## Tuning the mean nearest-neighbour distance of Al3GaSbAs2P (Amm2) through the biaxial strain in the (001) plane

The question for Al3GaSbAs2P (Amm2) is this: at which biaxial strain in the (001) plane does its mean nearest-neighbour distance come to 2.476 Å, within 0.002 Å? Calculations with PBE in VASP 6.6.1 will tell us. The calculations, however, can be carried out only at 0, +1.2, +2.4 and +3.6 %, so any answer has to come from among these settings.

At 0 %, the first calculation gives a value of 2.465 Å. To correct a value that is too low, we use the fact that stretching a crystal usually moves its atoms apart. It points to +2.4 % as the next setting, for which we find 2.485 Å. A straight line through the last two runs reaches the target at about +1.3 %. The nearest available setting is +1.2 %, which gives 2.475 Å. This meets the target of 2.476 Å within the tolerance, which brings the search to an end.